The aim is to find the share of Cd replaced by Zn at which CdO (rock salt) has a mean nearest-neighbour distance of 2.372 Å, within 0.010 Å. The mean nearest-neighbour distance is calculated with PBE in SIESTA. The available settings are limited to 0, 25, 50, 75 and 100 %.

We start at 100 %, which gives 2.155 Å. The value from the first run, at the end of the range, is too low. The search therefore continues on the one remaining side with 75 %, which yields 2.228 Å. The last two runs, joined by a straight line, point to about 26 %. At 25 %, the nearest available setting, the result is 2.331 Å. Drawing a straight line through the last two results gives about 5 % for the target. We use 0 %, the nearest available setting, and obtain 2.373 Å. This run is within the tolerance, and the search concludes after four runs.